The task is to find, among 9 crystals of four elements, one with a median optical transition energy of 6.44 eV, within 0.20 eV. Candidates are calculated one by one with SCAN in VASP 6.6.1. Each candidate has a known band gap from earlier work. The values are these:

| candidate | structure | band gap (eV) |
|---|---|---|
| BaHfSb2O8 | P-3m1 | 3.02 |
| BaHfP2O8 | P-3m1 | 5.11 |
| ScTaSn2O6 | Fm-3m | 2.20 |
| LaTaSn2O6 | Fm-3m | 1.51 |
| Ta2PbBi2O9 | I4/mmm | 2.07 |
| SrCaSn2O6 | P4/mmm | 2.30 |
| BaHfAs2O8 | P-3m1 | 4.46 |
| BaHfN2O8 | P-3m1 | 3.70 |
| BaTa2Bi2O9 | I4/mmm | 2.45 |

Among crystals of four elements, earlier results link the two properties. When the band gap is larger, the median optical transition energy is mostly higher. The choice follows this. Start with BaHfSb2O8. Result: 8.61 eV. Too high. Next comes a crystal with a smaller band gap, Ta2PbBi2O9 (2.07 eV). Result: 6.39 eV. This crystal matches the target 6.44 eV. The search stops after two runs.